## Selecting from crystals of space group Pmn2_1 by volume per atom

There are 10 crystals of space group Pmn2_1 to choose from. We want a volume per atom of 15.313 Å³, with a tolerance of 0.300 Å³. UPET 0.3.1 computes one candidate at a time with PET-OMAD-S. Below, each candidate appears with its known mean atomic mass.

```
candidate  mean atomic mass (u)
FeSeS                      55.6
ScTaB2                     61.9
VSbTe4                    113.9
Li3VO4                     17.0
InPd2As                   100.6
ZrPdSi2                    63.5
WBiP                      141.3
Ir2SiGe                   121.3
TiNiSiGe                   51.8
InNi2Bi                   110.3
```

For crystals of space group Pmn2_1, mean atomic masses and volumes per atom mostly rise together in earlier results. So a higher mean atomic mass points to a larger volume per atom. The choice follows this rule.

First candidate: Li3VO4, with a volume per atom of 10.483 Å³. The value is too low. We choose FeSeS, whose mean atomic mass is higher, at 55.6 u. It returns 14.409 Å³. A straight line through the last two results puts the target at a mean atomic mass of about 64.5 u. Among those left, ZrPdSi2 comes nearest, at 63.5 u. It gives 15.390 Å³. This crystal is the one we were looking for. The search ends.